## Progress on finding the pressure that gives SnSiO4 (F-43m) the wanted minimum direct gap

For SnSiO4 (F-43m) we set out to find the pressure at which its minimum direct gap reaches 3.014 eV, within 0.009 eV, by calculation with PBEsol in VASP. Our runs are restricted to 0, 0.5, 1, 1.5 and 2 GPa, which means any answer must come from among these points.

Our starting point was 0 GPa, where the calculation gave 2.970 eV.

After the first run, made at an extreme of the range, came out too low, the direction of the search was fixed, and the following run at 1 GPa produced 3.066 eV.

Drawing a straight line through the two most recent results puts the target near 0.46 GPa. We therefore chose 0.5 GPa, which is as close as the settings allow, and found 3.019 eV.

The result matches the target of 3.014 eV within the tolerance, and with three runs made the search was finished.